The question here is at which pressure the band gap of Al2CuAuSe4 (I-4) reaches 2.00 eV, within 0.01 eV. Calculations with HSE06 in VASP 6.6.1 are used to answer it. The available settings are limited to 0, 1, 2 and 4 GPa, and no runs are possible between or beyond them.

We start at 0 GPa, which gives 1.77 eV. The starting setting sat at the edge of what is available, and the value it produced is too low. That leaves only settings on one side. Running 1 GPa next gives 1.83 eV. Drawing a straight line through the last two results gives about 3.8 GPa for the target. The closest setting that can be run is 4 GPa. It gives 2.00 eV. With 2.00 eV at 4 GPa, the target of 2.00 eV is met after three runs.